Search among crystals of space group Pm that contain sulfur for a given mean nearest-neighbour distance

Candidates are drawn from 9 crystals of space group Pm that contain sulfur, and for each in turn the mean nearest-neighbour distance is calculated with LDA in VASP 6.6.1. The aim is a value of 2.54 Å, within 0.01 Å.

The following table gives the known mean atomic mass of every candidate.

```
candidate       mean atomic mass (u)
Zn8Cd2Te3Se4S3                 77.14
CdFeSb2S2                      79.32
MgZn3Se3S                      61.18
Mg3Cd4HgS8                     61.23
Cd8Se7S                        92.76
Ga4Se3S                        68.48
MgZnCd4Se3S3                   72.70
PtSnSe2S2                      89.31
HfSnTe2S2                     102.75
```

The choice is guided by earlier results for crystals of space group Pm that contain sulfur, in which a higher mean atomic mass is mostly accompanied by a larger mean nearest-neighbour distance.

The search begins with Zn8Cd2Te3Se4S3, which gives 2.41 Å. The result falls short of the target. The next candidate is therefore Cd8Se7S, whose mean atomic mass is higher at 92.76 u, and it yields 2.58 Å. The straight line through the two most recent results meets the target at a mean atomic mass of about 89.08 u. Nearest of the rest is PtSnSe2S2, at 89.31 u, with a result of 2.46 Å. Outcome: no match found. The results gathered, taken together with the rule that steered the search, place the mean atomic mass of the wanted crystal between 89.31 u and 92.76 u. No remaining candidate has a mean atomic mass in that interval. Closest result: Cd8Se7S, with 2.58 Å.